Matching the density of GaInTeSe (P-6m2) to a target through the strain along [11-20] under uniaxial stress

Using VASP 6.6.1 and PBE+D3(BJ), we sought the strain along [11-20] under uniaxial stress at which the density of GaInTeSe (P-6m2) comes to 5.406 g/cm³, with a tolerance of 0.005 g/cm³. The calculations are limited to 0, +1.2, +2.4 and +3.6 %.

The first run, at 0 %, gives 5.469 g/cm³.

The current value is too high. Stretching a crystal usually lowers its density, so +1.2 % is the next choice, and it gives 5.436 g/cm³.

A linear estimate from the last two runs puts the target at about +2.3 %, so we run the closest setting, +2.4 %, and get 5.406 g/cm³.

That is within tolerance, so no further run is needed. The search took three runs.